We search 10 crystals of space group Cm for a band gap of 1.36 eV, within 0.10 eV. Each candidate is calculated in turn with LDA in Quantum ESPRESSO 7.5. All structures had first been relaxed using PBEsol. The table below gives the known mean atomic mass for each candidate.

```
candidate	mean atomic mass (u)
AlIn4As5	86
Nb3W3C5	81
GePbN2O	65
AlGa2AsP2	51
BiSbTe2Se2	124
ZrSnPb2O6	72
Nb3Co6PtW3	106
ScInO3	42
ScGaInN3	45
PtIr7SiGe7	130
```

Earlier data on crystals of space group Cm show a trend. A higher mean atomic mass mostly comes with a smaller band gap.

A first calculation on Nb3W3C5 gives 0.00 eV. Too low. Next is ScInO3, whose mean atomic mass is lower at 42 u. The result is 2.63 eV. Linear estimate: a mean atomic mass of about 61 u. Nearest candidate left: GePbN2O, with 65 u. Result: 0.40 eV. From a straight line through the last two points, the target lies near a mean atomic mass of 55 u. We take AlGa2AsP2, at 51 u, and get 1.35 eV. This meets the target of 1.36 eV. The search ends here.